Finding the biaxial strain in the (001) plane at which GaRu (CsCl type) reaches a target Fermi velocity

The aim is to find the biaxial strain in the (001) plane at which GaRu (CsCl type) has a Fermi velocity of 4.597 ×10⁵ m/s, to within 0.006 ×10⁵ m/s. The runs use optB88-vdW in CP2K 2026.2. Only a fixed set of settings can be run here: -1.5, -0.75, 0, +0.75 and +1.5 %.

We start at +0.75 % and get 4.570 ×10⁵ m/s. That is too low. One run alone does not tell which way to go, so the next is at 0 %. It gives 4.599 ×10⁵ m/s. That matches 4.597 ×10⁵ m/s within the tolerance, so no more runs are needed.